The target was a Young's modulus of 207.83 GPa, with a tolerance of 6.00 GPa, and the candidates were 9 crystals of space group R3m that contain nickel. Each run used SevenNet-l3i5 in SevenNet 0.13.0 and covered a single candidate. From earlier calculations, the formation energy was available for all candidates, as shown here.

| candidate | formation energy (eV/atom) |
|---|---|
| Fe2Co2Ni | 0.0473 |
| Al2NiCu2 | -0.1652 |
| Co2NiPtSi8 | -0.4634 |
| AlNiCuIr | -0.2171 |
| Co2NiMoSi8 | -0.3987 |
| Zr2GaNi8Ag | -0.4181 |
| Co2NiIrSi8 | -0.4664 |
| NiPtRu2Si8 | -0.4189 |
| Co4Ni2Rh | 0.0299 |

The choice was guided by earlier results for crystals of space group R3m that contain nickel: among them, a higher formation energy mostly came with a higher Young's modulus. Starting with Zr2GaNi8Ag, we found a Young's modulus of 142.50 GPa. Since the value was below the target, the search moved to a higher formation energy with AlNiCuIr, at -0.2171 eV/atom, which gave 92.49 GPa. The rule of thumb failed for AlNiCuIr, whose result moved away from the target. Since formation energy evidently did not settle the matter alone, we carried on. Since the value was below the target, the search moved to a higher formation energy with Fe2Co2Ni, at 0.0473 eV/atom, which gave 210.51 GPa. This crystal met the target within the tolerance, and the search ended after three runs.